### Search over pressure for a given band gap of CsPbBr3 (cubic perovskite)

At which pressure does the band gap of CsPbBr3 (cubic perovskite) come to 1.72 eV, within 0.02 eV? Calculations with PBE in ABINIT are used to answer this. No runs can be made at settings other than 0, 0.5, 1 and 2 GPa.

The first run, at 0 GPa, gives 1.79 eV. The first run used the setting at one end of the range. Its value was too high. Only settings on one side are left, so 1 GPa is next. It gives 1.62 eV. Fitting a straight line to the last two results puts the target near 0.41 GPa. The run is made at 0.5 GPa, the nearest available setting, giving 1.71 eV. With this result the target of 1.72 eV is met within the tolerance, after three runs in total.